Runs with PBE+D3(BJ) in GPAW were made to find the biaxial strain in the (0001) plane at which Ga3InSe3S (P3m1) had a band gap of 1.28 eV, within 0.05 eV. The set of settings at which runs could be made was restricted to -2.4, -1.2, 0, +1.2 and +2.4 %.

At 0 %, the first run gave 0.80 eV. Being too low, the first result alone did not indicate which way to move. A second run at +1.2 % gave 0.55 eV. A linear estimate from the last two runs put the target at about −2.3 %, so the next run was made at the nearest available setting, −2.4 %. It gave 1.31 eV. This met the tolerance, and no further runs were needed. In total, three runs were made.